### Share of Ga replaced by Al as a control parameter for the mean nearest-neighbour distance of GaInN2 (R3m)

The mean nearest-neighbour distance of GaInN2 (R3m) was calculated with Quantum ESPRESSO at the PBEsol level for several values of the share of Ga replaced by Al, until a value of 1.968 Å was reached within 0.002 Å. The available settings are restricted to 0, 33.3, 66.7 and 100 %.

At 100 %, a value of 1.952 Å was obtained. The first run was performed at an end of the range of settings and fell short of the target. The remaining candidates therefore lay on one side only, and the calculation was repeated with 33.3 %, giving 1.968 Å. Agreement within the tolerance was thereby reached after two runs, and the search was ended.